### Finding a crystal with a set volume per atom among crystals of three elements

Among 15 crystals of three elements, we looked for a volume per atom of 11.8 Å³ to within 0.9 Å³, calculating one candidate at a time with PBE in VASP 6.6.1. We used the known mean atomic mass of the candidates, listed here.

```
candidate          mean atomic mass (u)
CdZnS2 (Pna2_1)                      60
In3Sb2As (P6/mmm)                   110
BaCa3O4 (Pm-3m)                      40
WHCl6 (I-42m)                        50
Sc3BP2 (P6/mmm)                      35
Ba2ZrO3 (P4/mmm)                     69
LuCuS2 (P3m1)                        76
Tb2GeO (I4/m)                       102
Ga3B2As (P3m1)                       51
In4TeS (Cmmm)                       103
Rb2BaS2 (P-3m1)                      74
Li2ZrN3 (P4/mmm)                     25
Zn3CdO (Cmmm)                        65
NaIrF3 (Cmcm)                        54
CsTlH2 (P4/mmm)                      85
```

Earlier results for crystals of three elements showed that those with a higher mean atomic mass mostly have a larger volume per atom. This guided the choice of candidates.

For CsTlH2, the first candidate, the result was 23.2 Å³. Too high. The next candidate, WHCl6, had a lower mean atomic mass of 50 u and came out at 25.9 Å³. The result of WHCl6 moved away from the target despite its mean atomic mass, so the rule of thumb did not hold here. We continued. Since the result was too high, we chose Li2ZrN3, with a lower mean atomic mass (25 u). Its result was 11.7 Å³. Li2ZrN3 met the target with 11.7 Å³, after three runs.